Among 10 crystals of space group R3m, a crystal with an effective hole mass of 0.95 mₑ, within 0.04 mₑ, was sought. The effective hole mass was calculated for one candidate at a time with LDA in Quantum ESPRESSO. The calculations used crystal structures that had been relaxed with PBE+D3(BJ).

Earlier calculations give the following values of the minimum direct gap for the candidates.

```
candidate	minimum direct gap (eV)
Zr2BrN2Cl	2.018
WSeS	1.773
Al4TeSe2S	1.117
Ga4TeSe2S	0.363
MoSeS	1.669
ScAlO3	3.030
Sb2Te2S	0.458
Ga3P3H2	1.321
LaNbN2Cl2	1.836
AlGaO3	1.877
```

The choice of candidates relied on earlier results for crystals of space group R3m, in which the effective hole mass is mostly larger where the minimum direct gap is larger.

The first candidate is Al4TeSe2S, with an effective hole mass of 0.30 mₑ.

To raise the result, a candidate with a larger minimum direct gap was selected: WSeS, with 1.773 eV. It gives 0.71 mₑ.

Connecting the last two results by a straight line gives a minimum direct gap of about 2.157 eV for the target. The next candidate, Zr2BrN2Cl (2.018 eV), gives 0.97 mₑ.

This crystal meets the criterion, and the search stops here.